Among 11 crystals of space group Pm, we want one with a mean nearest-neighbour distance of 2.70 Å, accepting a deviation of up to 0.02 Å. The candidates are run one by one with PBEsol in VASP.

The mean atomic mass is already known for each candidate and is listed in the table below.

```
candidate     mean atomic mass (u)
Sc3Ga3In2N8                   42.9
Y2ScAl2In3N8                  45.8
Ga3SbAsP                      72.8
HfTi2TaSi4                    70.9
Pd3PtSiGe3                    95.0
Ge3SnSe4                      81.6
AlGa2As2P                     57.9
CrMoBiSb3                    120.4
HfTa2Mo3C6                    75.0
Al2Ni2CuAg5                   77.4
Ti5Pd3Si8                     49.0
```

We let earlier results guide the search. For crystals of space group Pm, those with a higher mean atomic mass have mostly shown a larger mean nearest-neighbour distance. The first candidate is Pd3PtSiGe3, and its mean nearest-neighbour distance comes out as 2.46 Å. Too low. We therefore moved to a higher mean atomic mass and took CrMoBiSb3, with 120.4 u. It yields 2.71 Å. The result lies close enough to 2.70 Å, which makes this crystal the one we wanted. The search ended after two runs.